# Screening crystals that contain copper by net spin moment per atom

We look for a crystal with a net spin moment per atom of 0.11 μB, within 0.02 μB. There are 13 crystals that contain copper to choose from. Each candidate is calculated on its own, with HSE06 in the unnamed code. For each candidate, the mean nearest-neighbour distance is known from earlier work. Here are the values.

<table>
<tr><th>candidate</th><th>mean nearest-neighbour distance (Å)</th></tr>
<tr><td>Mn3CuO4 (Fmmm)</td><td>1.934</td></tr>
<tr><td>NiCuO2 (R-3m)</td><td>1.844</td></tr>
<tr><td>AlNi2Cu3O6 (C2/m)</td><td>1.850</td></tr>
<tr><td>CuWO4 (P2/c)</td><td>1.851</td></tr>
<tr><td>Al2NiCu3O6 (C2/m)</td><td>1.844</td></tr>
<tr><td>MnCuAgSiTe4 (I-4)</td><td>2.605</td></tr>
<tr><td>TiAlCu2 (P4/mmm)</td><td>2.597</td></tr>
<tr><td>V2CuO6 (P-1)</td><td>1.718</td></tr>
<tr><td>SrCuO2 (Cmcm)</td><td>2.084</td></tr>
<tr><td>MnCu2SiS4 (Pmn2_1)</td><td>2.219</td></tr>
<tr><td>Nb2Cu3O8 (P-1)</td><td>1.895</td></tr>
<tr><td>CoCu3 (Cu3Au type)</td><td>2.585</td></tr>
<tr><td>MnCu3Se2S2 (Cmm2)</td><td>2.275</td></tr>
</table>

Among crystals that contain copper, the net spin moment per atom is mostly larger where the mean nearest-neighbour distance is larger. This is known from earlier results. We choose candidates with it in mind. First we calculate Nb2Cu3O8. Its net spin moment per atom is 0.23 μB. This is too high. So we pick a crystal with a smaller mean nearest-neighbour distance: NiCuO2, with 1.844 Å. It gives 0.25 μB. The rule of thumb fails for NiCuO2. Its result moved away from the target. So the mean nearest-neighbour distance alone does not decide it. We go on. To lower the result, we choose a smaller mean nearest-neighbour distance. The candidate V2CuO6 (1.718 Å) gives 0.11 μB. This matches the target of 0.11 μB. The search ends here.